### Searching crystals that contain niobium for a chosen Debye temperature

We ask which of 13 crystals that contain niobium has a Debye temperature of 793.23 K, within 20.00 K. The Debye temperature is calculated with PBEsol in the unnamed code, one candidate at a time.

For every candidate, the mean atomic mass is known in advance and is given in the following table.

| candidate | structure | mean atomic mass (u) |
|---|---|---|
| NbMo2Si6 | C222 | 50.37 |
| TiNbGe2 | Amm2 | 71.51 |
| Nb5Se4 | I4/m | 86.71 |
| TaNbN2 | Imm2 | 75.47 |
| Ti3NbGe2 | I4mm | 63.63 |
| TaNb3C4 | R-3m | 63.46 |
| Ta4NbC4 | I4/m | 96.08 |
| TaNb2VC4 | I-4m2 | 58.22 |
| TiNbAl2 | P4/mmm | 48.68 |
| Hf2NbMo3N6 | P-62m | 68.48 |
| TiNbMo2N4 | P3m1 | 48.59 |
| TaNb5N6 | P-6m2 | 60.79 |
| Hf2NbAlN4 | I-4m2 | 66.61 |

The choice of candidates is guided by earlier results for crystals that contain niobium, in which a higher mean atomic mass usually came with a lower Debye temperature. The first candidate is TaNb3C4, and its Debye temperature comes out as 711.85 K. As the value is too low, the next candidate should have a lower mean atomic mass. For TaNb2VC4, with 58.22 u, the calculation gives 728.46 K. Being below the target, this result leads us to NbMo2Si6, which has a lower mean atomic mass of 50.37 u. The calculation returns 702.10 K. Contrary to the expected tendency, NbMo2Si6 lies further from the target. The mean atomic mass alone does not decide the outcome, and we continue. Being below the target, this result leads us to TiNbMo2N4, which has a lower mean atomic mass of 48.59 u. The calculation returns 791.12 K. That crystal meets the target within the tolerance, so the search concludes here, having taken four runs.